In this example we search among 11 crystals of space group C2/m that contain oxygen. The goal is a Debye temperature of 447 K, within 20 K. We run MACE-MPA-0 calculations in MACE 0.3.16, one candidate after another. Each candidate has a known mean atomic mass. The following table lists them.

| candidate | mean atomic mass (u) |
|---|---|
| Li4MgPbO4 | 32.33 |
| Ti3Pb2O8 | 52.77 |
| Mg2ZnHg3O6 | 67.65 |
| KHf2BiO6 | 70.11 |
| Hf2SiGeO8 | 48.81 |
| ScAlBi2O6 | 58.59 |
| TlCu7O4 | 59.43 |
| LiPbIO | 89.26 |
| MgFeS2O8 | 22.69 |
| LiCu7O4 | 42.98 |
| Mg4ZnO5 | 24.26 |

We can use earlier results for crystals of space group C2/m that contain oxygen. In these, a higher mean atomic mass usually comes with a lower Debye temperature. So the mean atomic mass helps us choose.

The search starts at Hf2SiGeO8. There the Debye temperature is 587 K.

The result is above what we want. We turn to Mg2ZnHg3O6, which has a higher mean atomic mass of 67.65 u. Its calculation gives 259 K.

A linear estimate from the last two results places the target near a mean atomic mass of 56.85 u. The closest remaining candidate is ScAlBi2O6, at 58.59 u, giving 435 K.

This crystal fits. The search is over.